**A search over strain along [0001] under uniaxial stress for a chosen band gap of Se (P3_121)**

The aim was to find the strain along [0001] under uniaxial stress at which the band gap of Se (P3_121) reached 0.528 eV, within 0.020 eV. This was done with PBE+D3(BJ) calculations in GPAW 26.7.0. The calculations were restricted to the settings -1, 0, +1 and +2 %, and no other values were accessible.

The search began at 0 %, which gave 0.422 eV.

The value lay below the target, but one run did not indicate the direction of change. A second run at +2 % gave 0.207 eV.

A linear estimate from the last two runs put the target at about -1.0 %, so the next run was made at the nearest available setting, -1 %. It gave 0.524 eV.

Since this fell within the tolerance, the search stopped after three runs.